Which of the films with (110) faces has the wanted electron affinity

Among 11 films with (110) faces, we look for an electron affinity of 1.7 eV with a tolerance of 0.2 eV. The electron affinity of each candidate is calculated with r2SCAN+D3(BJ) in VASP, one at a time. Before these calculations, the structures had been relaxed with r2SCAN, which is a different method.

Each candidate's band gap is known from earlier calculations. The values are:

\begin{tabular}{lrrr}
\hline
candidate & crystal structure & film & band gap (eV) \\
\hline
SnSeS(110) & Imma & 10.6 Å & 0.85 \\
InAs(110) & zinc blende & 8.6 Å & 1.15 \\
Li2SiO3(110) & Cmc2\_1 & 14.0 Å & 5.00 \\
BaO2(110) & I4/mmm & 16.0 Å & 2.72 \\
CsTlICl(110) & P4mm & 13.7 Å & 3.45 \\
Mg2Si(110) & antifluorite & 4.5 Å & 0.85 \\
CsKF2(110) & P4/mmm & 5.7 Å & 5.10 \\
AlAs(110) & zinc blende & 10.0 Å & 1.17 \\
Na3BrCl2(110) & I4/mmm & 11.4 Å & 5.55 \\
AlN(110) & zinc blende & 12.4 Å & 3.25 \\
NaH(110) & rock salt & 8.5 Å & 3.23 \\
\hline
\end{tabular}

To decide which candidate to try, we use what is known about films with (110) faces. Earlier results show that those with a larger band gap mostly have a smaller electron affinity.

The first calculation is for AlN(110) and gives 2.6 eV. To lower the result, we choose a larger band gap. The candidate CsTlICl(110) (3.45 eV) gives 1.7 eV. The target is met by CsTlICl(110), with 1.7 eV.